### Which biaxial strain in the (001) plane gives Ba2ZnSb2 (Ibam) the wanted volume per atom

PET-MAD-S 1.6 calculations in UPET 0.3.1 are used to find at which biaxial strain in the (001) plane the volume per atom of Ba2ZnSb2 (Ibam) equals 35.5 Å³, within 0.1 Å³. The accessible settings are limited to -1, -0.5, 0, +0.5 and +1 %, and no intermediate values can be run.

The first run, at 0 %, gives 35.8 Å³. At this stage the value is too high. Given that stretching a crystal usually gives it more volume, -0.5 % is the setting to try next, and it gives 35.5 Å³. This meets the target of 35.5 Å³ within the tolerance, and no further runs are needed after two runs.